Problem: at which pressure does the volume per atom of SiC (P6_3mc) reach 9.856 Å³, within 0.030 Å³? I answer this with PBE calculations in Quantum ESPRESSO. Only the following settings can be computed: 0, 5, 10 and 15 GPa.

My first calculation is at 5 GPa, and the result is 10.252 Å³.
So far the value is too high. From physics, pressure lowers the volume per atom. I therefore continue with 10 GPa, and the result is 10.042 Å³.
From the last two points, a straight line gives roughly 14.4 GPa. The closest setting I can use is 15 GPa, and it gives 9.851 Å³.
That is close enough to the target of 9.856 Å³, and I stop.